Searching films that contain tungsten for a target surface energy

The aim was to identify which of 13 films that contain tungsten had a surface energy of 2.435 J/m² within 0.090 J/m². Candidates were calculated one after the other with PBEsol in VASP 6.6.1. Earlier calculations had provided the mean nearest-neighbour distance for every candidate, as summarised in the following table.

| candidate | crystal structure | film | mean nearest-neighbour distance (Å) |
|---|---|---|---|
| TiW2(0001) | CdI2 type | 13.7 Å | 2.63 |
| VWSi4(010) | Cmmm | 15.6 Å | 2.53 |
| Nb2WMo2(100) | C2/m | 6.5 Å | 2.63 |
| WMoSi4(100) | C2/m | 15.6 Å | 2.56 |
| WMo3(110) | P4/mmm | 6.7 Å | 2.65 |
| WSiC2(11-20) | P3m1 | 7.7 Å | 1.89 |
| W4Mo(100) | C2/m | 6.4 Å | 2.61 |
| WPbO4(001) | I4_1/a | 11.9 Å | 1.92 |
| W2Mo3(100) | C2/m | 19.2 Å | 2.65 |
| TaW2Mo(001) | C2/c | 6.8 Å | 2.69 |
| WMoB4(11-20) | R3m | 4.5 Å | 1.89 |
| W3Mo4(110) | C2/m | 12.9 Å | 2.63 |
| WP2(100) | C2/m | 11.1 Å | 2.40 |

For films that contain tungsten, earlier results indicated that the surface energy was mostly higher when the mean nearest-neighbour distance was larger. The choice of candidates followed this trend.

1. We began with WPbO4(001), which gave 0.288 J/m².
2. This result was too low, so a crystal with a larger mean nearest-neighbour distance was taken next: W4Mo(100), with 2.61 Å, gave 3.946 J/m².
3. A straight line through the last two results placed the target at a mean nearest-neighbour distance of about 2.32 Å. Of the remaining candidates, WP2(100) came closest, with 2.40 Å, and gave 1.786 J/m².
4. From a straight line through the two latest results, the target was expected near a mean nearest-neighbour distance of 2.46 Å. We therefore calculated VWSi4(010), with 2.53 Å, and obtained 2.605 J/m².

The interval from 2.40 Å to 2.53 Å in mean nearest-neighbour distance was indicated by the results and the search rule as the location of the wanted crystal. No untried candidate lay within it, so the search was closed. The closest computed value was that of VWSi4(010), 2.605 J/m².